Using r2SCAN in VASP, I look for the biaxial strain in its plane at which ZrSe3 (single layer) reaches an electron affinity of 4.65 eV, within 0.01 eV. I can run calculations only at the following settings: 0, +1.2, +2.4 and +4.8 %.

Starting at 0 %, I get 4.72 eV. My first run used the setting at one end of the range, and its result came out too high. That leaves only settings on one side, so I ran +1.2 % next, which gives 4.65 eV. This result lies within the tolerance of the target, and I stop after two runs.